SO2 (Aea2): setting the minimum direct gap by varying the pressure

The aim is to find the pressure that brings the minimum direct gap of SO2 (Aea2) to 4.989 eV, with a tolerance of 0.010 eV. Runs were done with HSE06+D3 in VASP 6.6.1. Apart from 0, 1, 2 and 3 GPa, no settings are accessible to the runs.

A first calculation was made at 0 GPa, giving 5.178 eV.

A result that is too high at the edge of the range leaves only one direction open. Accordingly, 1 GPa was chosen next, giving 5.072 eV.

A straight line through the last two runs reaches the target at about 1.8 GPa. The nearest available setting is 2 GPa, which gives 4.991 eV.

With this, the tolerance is satisfied and the search was stopped.